Finding the biaxial strain in the (100) plane that gives SiS2 (Ibam) a set strain normal to the plane

The task: find the biaxial strain in the (100) plane that gives SiS2 (Ibam) a strain normal to the plane of 1.1 %, within 0.2 %. We calculate with PBE+D3(BJ) in GPAW. We can run the calculation only at -2.4, -1.2, +1.2 and +2.4 %.

The search starts at +1.2 %, with a result of −0.8 %.

Physics points the way here: a crystal that is stretched in a plane usually gets thinner across it. With the value too low, we pick −1.2 %. The result is 0.8 %.

The value moves toward the target but stops short. We push on to −2.4 %. This gives 1.6 %.

No setting meets the target of 1.1 %. The settings −2.4 % and −1.2 % are neighbours, and the target lies between their results. Neither result falls within the tolerance. The closest is −1.2 %, with 0.8 %. A straight line between the two results reaches 1.1 % at about −1.6 %.